Here it is shown how the biaxial strain in the (001) plane can be found at which the mean nearest-neighbour distance of Si2GeO6 (C222) equals 1.6099 Å to within 0.0006 Å. Each run is a calculation with rigid-ion Morse in LAMMPS 22 Jul 2025. The choice of settings is limited, since a run can be set up only at -2, -1, 0, +1 and +2 %.

The search is started at 0 %, where 1.6151 Å is obtained. A value that is too high has been obtained. As stretching a crystal usually moves its atoms apart, the next run is made at -1 %. This run yields 1.6124 Å. From the last two runs, a straight line gives about -1.9 % for the target. The closest available setting, -2 %, is chosen, and 1.6096 Å is found. The difference from the target, 1.6099 Å, is now within the tolerance, so the search can be ended.